Choosing the pressure for CaBr2 (rutile) to reach a set volume per atom

We want to find the pressure at which CaBr2 (rutile) has a volume per atom of 34.72 Å³, allowing a tolerance of 0.20 Å³. The calculations use MACE-MPA-0 in MACE. We were able to run the calculations at 0, 1, 2 and 3 GPa, and at no other settings.

We begin at 2 GPa, which yields 32.28 Å³.

With the value too low, the choice of the next setting follows from the fact that pressure lowers the volume per atom. Accordingly, 0 GPa is tried next, and it yields 34.66 Å³.

Since this matches the target of 34.72 Å³ within the tolerance, no further runs are needed.